A prescribed mean nearest-neighbour distance for Mn2TeS (R-3m) and the strain along [0001] under uniaxial stress required to reach it

It is asked at which strain along [0001] under uniaxial stress the mean nearest-neighbour distance of Mn2TeS (R-3m) reaches 2.5182 Å, within 0.0010 Å. The question is answered by calculations with PBEsol in VASP. The settings open to calculation are restricted to -2.4, -1.2, 0, +1.2 and +2.4 %.

A value of 2.5298 Å results from the first run, at 0 %. Because the current result is too high and stretching a crystal usually moves its atoms apart, the search proceeds to -2.4 %. The value found there is 2.5180 Å. This is within the tolerance, and the search ends.